**Search across crystals of space group R-3m for a given transverse speed of sound**

This workflow searches 15 crystals of space group R-3m for a transverse speed of sound of 2.12 km/s, accepting results within 0.04 km/s. Each candidate is calculated in turn with MEAM in LAMMPS.

Below, the candidates are listed together with their mean atomic mass, which is known beforehand.

| candidate | mean atomic mass (u) |
|---|---|
| MnCo3 | 58 |
| Ni4Pd | 68 |
| CuAg | 86 |
| Mn2Fe3Co3 | 57 |
| Li | 7 |
| Fe2CoNi2 | 58 |
| MnFeCo3Ni3 | 58 |
| CoCu | 61 |
| Cu3Pt2 | 116 |
| TiV | 49 |
| NiCu4 | 63 |
| CoNi3 | 59 |
| ZrAg | 100 |
| Fe4Ni | 56 |
| Cu4Pt | 90 |

Earlier results for crystals of space group R-3m show that those with a higher mean atomic mass mostly have a lower transverse speed of sound, and this guides the choice of the next candidate.

We begin with Cu3Pt2, which gives 1.97 km/s.

The last result is short of the target, so the search moves to ZrAg, which has a lower mean atomic mass (100 u). It returns 2.04 km/s.

Drawing a straight line through the two most recent results points to a mean atomic mass near 82 u. We therefore try CuAg (86 u) and obtain 2.15 km/s.

As this falls within the tolerance, the search ends with this crystal after three runs.